## Pressure as a control on the lattice parameter a of LiNbO3 (R-3c)

Using PBEsol in VASP, we searched for the pressure giving a lattice parameter a of 5.088 Å for LiNbO3 (R-3c), to within 0.005 Å. The search was limited to the settings for which runs were possible, namely 0, 2.5, 5 and 10 GPa.

At 0 GPa, the first result was 5.184 Å. The value was too high. Since pressure usually shortens the lattice parameters, the next run used 2.5 GPa, which gave 5.156 Å.

A linear estimate from the last two runs put the target near 8.6 GPa, so we ran at 10 GPa, the closest setting available. It gave 5.089 Å. It was within the tolerance, so the search stopped there.